Our task is to find the strain along [001] under uniaxial stress that brings the uniaxial stress of RbKRhF6 (F-43m) to 0.13 GPa, within 0.03 GPa. Each trial is a calculation with PBEsol, run in GPAW 26.7.0. The choice is restricted. Runs are possible at -1.5, -0.75, +0.75 and +1.5 %, and not at values in between.

The search begins at +1.5 %, and this run gives 0.25 GPa.

Here the result is too high. Since more stretching needs more tensile stress, we can tell where to look rather than guess. The next run uses -0.75 %, and it yields -0.13 GPa.

From the last two points, a straight line predicts the target at roughly +0.79 %. At +0.75 %, the nearest available setting, we get 0.12 GPa.

That value is near enough to the target, so we stop after three runs.